### Which biaxial strain in the (0001) plane sets the minimum direct gap of GaAlN2 (P3m1) to a given value

Target: minimum direct gap of GaAlN2 (P3m1) equal to 2.596 eV within 0.005 eV, varying biaxial strain in the (0001) plane. Method PBEsol, code VASP 6.6.1. The setting can only take the values -1.6, -0.8, 0, +0.8 and +1.6 %.

I began at −1.6 % and got 2.611 eV. Result of the first run is too high, and it was taken at the outermost setting. The search therefore continues on the only side left, with 0 %, giving 2.578 eV.

A straight-line estimate through the last two runs gives about −0.87 %. Running the nearest setting, −0.8 %, yields 2.599 eV. That is within the tolerance of the target, so the search stops here after three runs.